For ScGeSbTe4 (Cmme) I wanted the biaxial strain in the (001) plane at which the density reaches 6.103 g/cm³, within 0.009 g/cm³. I searched for it with LDA calculations in SIESTA 5.4.2. Runs can be done at -0.8, 0, +0.8 and +1.6 % and at no other setting.

My first run was at +0.8 %. It gave 6.044 g/cm³.

At this point the result was too low. It is known that stretching a crystal usually lowers its density, and that told me which side to search on. The next setting was −0.8 %, with a result of 6.166 g/cm³.

The last two runs put the target at about +0.03 % on a straight line. At 0 %, the nearest available setting, I got 6.104 g/cm³.

Since this lies within the tolerance, no further runs were needed. The search took three runs in total.